Which of 9 crystals of space group P-4m2 has a volume per atom of 21.43 Å³, to within 0.50 Å³? To answer this, the volume per atom is calculated for individual candidates in turn, using MACE-MPA-0 in MACE 0.3.16. Each candidate is listed below together with its known mean atomic mass.

```
candidate,mean atomic mass (u)
Pb2SeS,131
NbInO4,45
TiNbSe4,76
La2FeRuSi2,82
LaNbO4,49
CrFe2Co2Ni7,58
Mg3CdCu8,58
Hf3SnS8,76
Zr2HfTiSe8,87
```

Earlier results for crystals of space group P-4m2 show that those with a higher mean atomic mass mostly have a larger volume per atom. This guides the choice of the next candidate.

Starting with LaNbO4, the calculation yields a volume per atom of 12.75 Å³. Since the result falls short of the target, the next candidate should have a higher mean atomic mass. This is TiNbSe4 (76 u), which gives 21.44 Å³. TiNbSe4 meets the target with 21.44 Å³, after two runs.